This section follows a search through 10 crystals that contain indium for a band gap of 0.818 eV, with a tolerance of 0.100 eV, where each candidate was calculated in turn with HSE06 in the unnamed code. The geometries were taken from an earlier relaxation with r2SCAN.

The candidates are listed below together with their mean atomic mass, known in advance.

| candidate | mean atomic mass (u) |
|---|---|
| In2NiF4 (I4/mmm) | 52 |
| InAu (CsCl type) | 156 |
| InCuSeS (Cc) | 72 |
| In6Ni (P4/mmm) | 107 |
| Zn2GaIn3O8 (R-3m) | 48 |
| AlIn5SbAs3P2 (P1) | 84 |
| Al2GaInP4 (P-4m2) | 45 |
| InBN2 (R3m) | 38 |
| In3Ru (P4_2/mnm) | 111 |
| In4As3P (P-43m) | 89 |

Earlier results for crystals that contain indium show that those with a higher mean atomic mass mostly have a smaller band gap, and this guided the choice of candidates.

The first candidate is InBN2, whose band gap comes out as 1.949 eV.

Being too high, the result leads to InCuSeS, a candidate with a higher mean atomic mass of 72 u. Its calculation gives 1.030 eV.

A linear estimate based on the last two results suggests a mean atomic mass of about 80 u. The nearest remaining candidate is AlIn5SbAs3P2, at 84 u, with a result of 0.832 eV.

This crystal meets the target within the tolerance and ends the search.